# The degree of spin polarisation near the Fermi level of crystals that contain oxygen: a search for a given value

To find a crystal among 12 crystals that contain oxygen with a degree of spin polarisation near the Fermi level of 33 %, within 3 %, the candidates were calculated one by one with optB88-vdW, using SIESTA 5.4.2.

Earlier calculations had provided the mean nearest-neighbour distance for every candidate. These values are given in the following table.

```json
[
  {"candidate": "FeCoO4", "structure": "P2/m", "mean nearest-neighbour distance (Å)": 1.8802},
  {"candidate": "MnO", "structure": "rock salt", "mean nearest-neighbour distance (Å)": 2.2144},
  {"candidate": "Ni2SCl2O", "structure": "Pmm2", "mean nearest-neighbour distance (Å)": 2.1583},
  {"candidate": "CaIrO3", "structure": "Cmcm", "mean nearest-neighbour distance (Å)": 2.0870},
  {"candidate": "BaCaRu2O6", "structure": "I-42m", "mean nearest-neighbour distance (Å)": 2.1257},
  {"candidate": "Ba2TaRuO6", "structure": "P4/mmm", "mean nearest-neighbour distance (Å)": 2.1700},
  {"candidate": "Ni2SBr2O", "structure": "Pmm2", "mean nearest-neighbour distance (Å)": 2.2277},
  {"candidate": "FeClO", "structure": "Pmmn", "mean nearest-neighbour distance (Å)": 2.0768},
  {"candidate": "SrCaRu2O6", "structure": "I-42m", "mean nearest-neighbour distance (Å)": 2.0960},
  {"candidate": "CoH2O2", "structure": "P-3m1", "mean nearest-neighbour distance (Å)": 1.2094},
  {"candidate": "Zn2CdCuO4", "structure": "Pm", "mean nearest-neighbour distance (Å)": 2.0017},
  {"candidate": "V2AgSbO6", "structure": "R3", "mean nearest-neighbour distance (Å)": 1.9619}
]
```

Among crystals that contain oxygen, earlier results had shown that a larger mean nearest-neighbour distance was mostly accompanied by a lower degree of spin polarisation near the Fermi level. I used this to choose the next candidate. First, FeClO was calculated, with a result of 40 %. The result was too high. A candidate with a larger mean nearest-neighbour distance was therefore chosen, BaCaRu2O6 at 2.1257 Å, and it gave 29 %. The result was too low. A candidate with a smaller mean nearest-neighbour distance was therefore chosen, SrCaRu2O6 at 2.0960 Å, and it gave 32 %. The search therefore ended with this crystal, which came within the tolerance of the target.